Among 13 crystals that contain gallium, the task is to find one with a Young's modulus of 71 GPa, within 7 GPa. The Young's modulus is calculated with SevenNet-0 in SevenNet 0.13.0, one candidate at a time. The following table gives the formation energy of the candidates, based on earlier calculations.

```
candidate     structure  formation energy (eV/atom)
YGaN2             P-4m2                      −0.846
ScHfGa4            Pmmm                      −0.466
GaInAg2Se4       P222_1                      −0.444
Sc2AlGaN4            Cm                      −1.269
MgZnAl3GaO8         R3m                      −2.624
Al3GaAs2P2           Pm                      −0.525
Al2Ga2SnO8         C2/m                      −2.281
Ga5SbP4           I-4m2                      −0.342
GaInAsN      I2_12_12_1                      −0.007
ScAl2GaN4          P3m1                      −1.229
ScGaO3              R32                      −2.678
AlGa3In2P6         P3m1                      −0.368
AlGaAg2O4            Pc                      −1.555
```

Earlier results for crystals that contain gallium show that those with a higher formation energy mostly have a lower Young's modulus. This guides the choice of candidates.

1. First, ScGaO3 is calculated, giving 202 GPa.
2. That is too high. A candidate with a higher formation energy is needed, so Sc2AlGaN4 (−1.269 eV/atom) comes next and gives 303 GPa.
3. For Sc2AlGaN4, the value moved away from the target rather than toward it. The formation energy is therefore not all that counts, and the search goes on. Since the value is too high, the next choice is GaInAsN, with a higher formation energy of −0.007 eV/atom. The result is 50 GPa.
4. From the last two results, a straight line reaches the target at a formation energy of roughly −0.112 eV/atom. The remaining candidate closest to this is Ga5SbP4, at −0.342 eV/atom, and it gives 66 GPa.

The result lies within the tolerance, which makes this the crystal the search set out to find.